## A screen of crystals that contain calcium for a desired band gap

Which of 9 crystals that contain calcium reaches a band gap of 0.697 eV, within 0.100 eV? To answer this, the band gap is calculated with LDA in GPAW, one candidate after another. The geometries were not relaxed anew here, but taken from an earlier relaxation with r2SCAN. The table below lists the candidates together with their mean atomic mass, which is already known.

| candidate | structure | mean atomic mass (u) |
|---|---|---|
| CaHgSO | P6_3mc | 72 |
| BaCaPd4P4 | I4/mmm | 73 |
| CaZn3O4 | Amm2 | 38 |
| CaMgC4 | Cmmm | 19 |
| Ca2TiSiO6 | Fm-3m | 25 |
| CaHf2PbO6 | I-42m | 70 |
| CaNi2As2 | I4/mmm | 61 |
| CaCu2Sn2 | Cmcm | 81 |
| Ca2Ge | Pnma | 51 |

Previous results for crystals that contain calcium suggest an opposing trend: where the mean atomic mass is higher, the band gap is mostly smaller, and the search draws on this.

The search begins with CaHf2PbO6, whose band gap comes out as 3.317 eV. With the value too high, the next choice is CaCu2Sn2, which has a higher mean atomic mass of 81 u and gives 0.000 eV. A linear estimate from the two latest results gives a mean atomic mass of about 79 u for the target, and BaCaPd4P4, which at 73 u comes nearest among the remaining crystals, gives 0.000 eV. This falls short of the target, and the search therefore turns to a crystal with a lower mean atomic mass, namely CaHgSO (72 u). Its result is 0.674 eV. This crystal is therefore the one that was sought, and the search ends here.